Calculations with r2SCAN in GPAW 26.7.0 are used to track down the biaxial strain in the (0001) plane at which the minimum direct gap of WMoS4 (P-6m2) comes to 1.52 eV, allowing a margin of 0.02 eV. These calculations started from structures already relaxed with PBE+D3(BJ). Because runs can only be performed at -2, -1, 0, +1 and +2 %, the question comes down to choosing among these settings.

A first calculation at 0 % yields 1.64 eV. That is too high, but a single run does not reveal which way to go, so a second run follows at −1 %. It gives 1.77 eV. A straight line through the last two runs reaches the target at about +0.9 %. The nearest available setting is +1 %, which gives 1.52 eV. That is within the tolerance, so the search ends there, after three runs.

Taken together, the calculations described so far appear in the following table in the order in which they were run.

```
strain (%)	minimum direct gap (eV)
0	1.64
-1	1.77
1	1.52
```